Goal: find which of 11 crystals of space group Fm-3m has a density of 21.9 g/cm³, within 0.5 g/cm³. Candidates are calculated one at a time with LDA in VASP.

Each candidate's mean atomic mass is known beforehand:

```
candidate,mean atomic mass (u)
MgCd3,90
GaP3,41
RbK2YCl6,47
Pt3Ir,194
GaAs3,74
SiH8N2F6,10
Sr3Mg,72
Mg2RuH6,17
Ti3In,65
ScAu3,159
GaSb3,109
```

In earlier results for crystals of space group Fm-3m, the density is mostly higher where the mean atomic mass is higher. This is used to pick candidates.

Run 1, SiH8N2F6: 2.4 g/cm³. The result is below the target, so the next candidate has a higher mean atomic mass. ScAu3, at 159 u, gives 15.3 g/cm³. Too low. We move to a higher mean atomic mass and take Pt3Ir (194 u), which gives 21.8 g/cm³. The target of 21.9 g/cm³ is met, and the search ends with this crystal.